The volume per atom of TaP (I4_1md) is to be brought to 15.47 Å³, within 0.02 Å³, by choosing the strain along [001] under uniaxial stress. Each run is an r2SCAN+rVV10 calculation in the unnamed code. The available settings are -2, -1, 0, +1 and +2 %. Runs cannot be performed anywhere else.

At +2 % the result is 15.79 Å³. At present the value is too high. It is known that stretching a crystal usually gives it more volume, so the search moves to +1 %. This gives 15.71 Å³. A linear estimate from the last two runs puts the target near -2.0 %. We take the closest setting, -2 %, and obtain 15.48 Å³. The result agrees with the target of 15.47 Å³ within the tolerance, so no further runs are needed.